Calculations with HSE06 in VASP are used to find the thickness of a film with (010) faces at which the ionisation energy of Mg2SeS (Pmmn) is 5.58 eV, within 0.02 eV. Prior to these calculations, all structures were relaxed with PBEsol. Runs can be performed at 5.3, 10.6, 16 and 21.3 Å and at no other settings.

The first run, at 5.3 Å, gives 5.87 eV.
The search began at an extreme of the available settings. The value obtained there was too high, which leaves only settings on one side. Of these, 16 Å is taken next and gives 5.57 eV.
The result is within the tolerance, so the search is complete after two runs.